**Screening crystals that contain magnesium for a chosen formation energy**

The question was which of 15 crystals that contain magnesium came to a formation energy of -2.10 eV/atom, within 0.09 eV/atom. Candidates were calculated one after the other with SevenNet-0 in SevenNet.

Listed below is the mean atomic mass of each candidate, known in advance.

| candidate | structure | mean atomic mass (u) |
|---|---|---|
| MgZn5O6 | R3 | 37.3 |
| Mg4Zn4Se3S5 | R3m | 47.2 |
| MgTi2O4 | I4/mmm | 26.3 |
| MgSiO3 | C2/c | 20.1 |
| MgSnAs2 | I-42d | 73.2 |
| MgO | wurtzite | 20.2 |
| NaMgAs | P4/nmm | 40.7 |
| MgZn3O4 | P3m1 | 35.6 |
| BaCaMgTeO6 | F-43m | 42.5 |
| Mg2ZrTiO6 | P4/mmm | 28.4 |
| Mg2Cd2TeSe3 | P3m1 | 79.7 |
| MgZn3Se2S2 | Amm2 | 55.3 |
| Mg10GeBi | C2 | 43.7 |
| Mg2Ni3P | R-3m | 42.6 |
| MgZnO2 | I4_1/amd | 30.4 |

Guide for the choice: in earlier results for crystals that contain magnesium, those with a higher mean atomic mass mostly also had a higher formation energy. First candidate: MgZn5O6. Its formation energy came out as -1.67 eV/atom. The last result was above the target. Next was Mg2ZrTiO6, chosen for its lower mean atomic mass of 28.4 u, and it gave -2.47 eV/atom. From a straight line through the last two points, the target lay at a mean atomic mass of about 32.5 u. MgZnO2, at 30.4 u, was the closest match left, and it gave -2.04 eV/atom. Its result lay within the tolerance, so this was the crystal looked for. The search ended after three runs.